# Tuning the mean nearest-neighbour distance of B3AsPN (Cm) by pressure

This search determines the pressure that gives B3AsPN (Cm) a mean nearest-neighbour distance of 1.754 Å within 0.001 Å. Each run is a MACE-MPA-0 calculation in MACE. No runs can be made at settings other than 0, 2.5, 5 and 10 GPa.

The first run, at 0 GPa, gives 1.759 Å. The last result is too high. Given that pressure usually brings the atoms closer together, the search moves to 5 GPa. This setting yields 1.747 Å. The last two runs define a straight line that meets the target at about 2.1 GPa. Running at the nearest available setting, 2.5 GPa, gives 1.753 Å. The value falls inside the tolerance, which ends the search.